# ScCl3 (R-3): finding the biaxial strain in the (0001) plane that gives a wanted minimum optical phonon frequency

The aim here is to find the biaxial strain in the (0001) plane at which ScCl3 (R-3) has a minimum optical phonon frequency of 77.03 cm⁻¹, to within 0.40 cm⁻¹. The runs were done with r2SCAN+rVV10 in the unnamed plane-wave code. Bear in mind that we can only look at 0, +1.5, +3 and +4.5 %, since those are the settings for which runs can be done here.

A first calculation at 0 % yields 85.96 cm⁻¹.
The first run sat at one end of the available settings and its value came out too high. That leaves only the settings on one side, so the next run uses +1.5 %, which gives 82.94 cm⁻¹.
A straight line through the last two runs reaches the target at about +4.4 %. The nearest available setting is +4.5 %, which gives 76.98 cm⁻¹.
This is within the tolerance of the target, so the search stops here after three runs.

The following table gathers the runs described above, listed in the sequence in which they were made.

```
strain (%)  min. optical phonon at Γ (cm⁻¹)
0                                     85.96
1.5                                   82.94
4.5                                   76.98
```